The question is at which share of Co replaced by Ru the lattice parameter b of Co3Ni2Si10 (Immm) reaches 5.518 Å, within 0.020 Å. I approached it with PBE calculations in SIESTA 5.4.2. No settings other than 0, 33.3, 66.7 and 100 % can be used for the runs.

At 100 %, the calculation gives 5.814 Å. Since the starting point was an extreme setting and the result was too high, the search can only move in one direction. The next candidate is 66.7 %, and it yields 5.641 Å. Drawing a straight line through the two most recent points puts the target near 43 %, so the next run is at 33.3 %, the closest setting available, and it yields 5.523 Å. This lies within the tolerance, so the search ends here.